**Tuning the strain normal to the plane of MgGeN2 (P3m1) by biaxial strain in the (0001) plane**

At which biaxial strain in the (0001) plane does the strain normal to the plane of MgGeN2 (P3m1) come to 1.428 %, within 0.100 %? We answer this with calculations using r2SCAN in VASP 6.6.1. Calculations were possible only at -3, -1.5, +1.5 and +3 %.

Our first run is at +3 %, and it comes out at −1.500 %. The value so far is too low. Since a crystal that is stretched in a plane usually gets thinner across it, the next setting should lie on the side that corrects this, so we try −1.5 %, which gives 0.722 %. The straight line through the last two points meets the target at roughly −2.9 %. At −3 %, the closest available setting, the result is 1.433 %. The result is within the tolerance, so the search is complete after three runs in total.

The runs discussed so far are summarised below in the order in which they were performed.

| strain (%) | normal strain (%) |
|---|---|
| 3 | −1.500 |
| −1.5 | 0.722 |
| −3 | 1.433 |